The aim is to find the strain along [100] under uniaxial stress at which the minimum direct gap of Ge4TeSe2S (Pm) reaches 1.033 eV, within 0.006 eV. Calculations with r2SCAN+rVV10 in VASP answer this. The available runs cover the settings -1.5, -0.75, 0, +0.75 and +1.5 %. No other setting can be run.

Starting at 0 %, the calculation returns 0.991 eV. Since the value is too low and one run gives no direction, the next run is at +1.5 %. It yields 1.061 eV. Drawing a straight line through the last two points places the target near +0.90 %. At +0.75 %, the nearest setting, the result is 1.031 eV. The target was 1.033 eV, and this result lies within the tolerance. The search therefore ends.